Candidate by candidate, SevenNet-0 calculations in SevenNet test 10 crystals of four elements for a transverse speed of sound within 0.1 km/s of 3.1 km/s.

The following table collects the mean nearest-neighbour distance of each candidate, as known from earlier calculations.

<table>
<tr><th>candidate</th><th>structure</th><th>mean nearest-neighbour distance (Å)</th></tr>
<tr><td>Ga4Ge2SeS</td><td>I-4</td><td>2.4712</td></tr>
<tr><td>Al4SbAsP2</td><td>P-42m</td><td>2.4371</td></tr>
<tr><td>KBa4Bi3O</td><td>I4/mcm</td><td>2.9754</td></tr>
<tr><td>Ti2FeNiO6</td><td>R3</td><td>1.9240</td></tr>
<tr><td>HfSiSn2O8</td><td>Pmmm</td><td>1.9697</td></tr>
<tr><td>CsRbSb2O6</td><td>Fm-3m</td><td>2.2417</td></tr>
<tr><td>HfTi2WC4</td><td>C2/m</td><td>2.1835</td></tr>
<tr><td>Sr2CoNiO5</td><td>P4/mmm</td><td>2.0355</td></tr>
<tr><td>Mg2Al3InO8</td><td>Cm</td><td>1.9262</td></tr>
<tr><td>LuAg2RuO4</td><td>C2/m</td><td>2.1105</td></tr>
</table>

For crystals of four elements, earlier results link the two properties in opposite directions: where the mean nearest-neighbour distance is larger, the transverse speed of sound is mostly lower. That pattern steers the search.

The first candidate is HfTi2WC4, and its transverse speed of sound comes out at 3.3 km/s. To bring the value down, we try CsRbSb2O6, with a mean nearest-neighbour distance of 2.2417 Å, which is larger. It returns 3.6 km/s. CsRbSb2O6 goes the wrong way, which shows that the mean nearest-neighbour distance alone does not decide the outcome. We carry on. Since the value lies above the target, we choose Ga4Ge2SeS for its larger mean nearest-neighbour distance, 2.4712 Å. Its result is 1.5 km/s. The result falls short. The next candidate, Al4SbAsP2, has a smaller mean nearest-neighbour distance of 2.4371 Å and yields 3.1 km/s. This crystal fits the target, and the search finishes after four runs.